Screening crystals of space group P-3m1 for a given longitudinal speed of sound

The aim is to find, among 11 crystals of space group P-3m1, one with a longitudinal speed of sound of 6.6 km/s to within 0.2 km/s. Each candidate is calculated in turn with r2SCAN in the unnamed plane-wave code. Earlier calculations already provide the volume per atom for every candidate, listed here.

| candidate | volume per atom (Å³) |
|---|---|
| Ta2NbP3 | 16.13 |
| ScGa2InO6 | 11.25 |
| Sr3Ti2RuO9 | 11.98 |
| Pb3SeS2 | 27.56 |
| TaNb2C3 | 11.21 |
| Nb2Mo | 17.09 |
| Zr2PC | 15.74 |
| YSc2N3 | 12.45 |
| CsScMo2O8 | 19.87 |
| BaCd2P2 | 25.75 |
| Hf2TiC2N | 11.48 |

Among crystals of space group P-3m1, a larger volume per atom has mostly gone with a lower longitudinal speed of sound in earlier results, and the search uses this as a guide.

First, TaNb2C3: the result is 7.9 km/s.

Since the value is above the target, we turn to Zr2PC, with a larger volume per atom of 15.74 Å³. It returns 6.7 km/s.

The result is close enough to 6.6 km/s, and this crystal completes the search.